## Determination of the share of As replaced by Sb at which AsP (P2_1) attains a prescribed mean nearest-neighbour distance

For AsP (P2_1), the share of As replaced by Sb is sought at which the mean nearest-neighbour distance equals 2.36 Å within a tolerance of 0.01 Å. The calculations are done with PBE+D3(BJ) in VASP. Runs are possible at 0, 25, 50, 75 and 100 %, and at no intermediate or other setting.

At 50 %, the first calculation yields 2.43 Å.

This value is too high. Since a single run does not show in which direction to move, a second run is made at 25 %. It gives 2.40 Å.

The result moved toward the target without reaching it, so 0 %, further on, is tried next. The result is 2.37 Å.

This result is acceptable within the tolerance, which ends the search.